Runs with PBE in Quantum ESPRESSO 7.5 are used to pin down the pressure at which the bulk modulus of LiF (rock salt) equals 123.84 GPa, to within 4.00 GPa. Worth bearing in mind that runs are limited to 0, 5, 10, 15 and 20 GPa.

The first run, at 0 GPa, gives 67.40 GPa. Value too low on the first run, at the limit of the range. With only one side left to try, 5 GPa is the obvious next step. It returns 87.55 GPa.

On a straight line through the last two results, the target would lie at about 14.0 GPa. The nearest setting to hand is 15 GPa. It gives 125.23 GPa. This meets the target of 123.84 GPa to within the tolerance, and the search ends.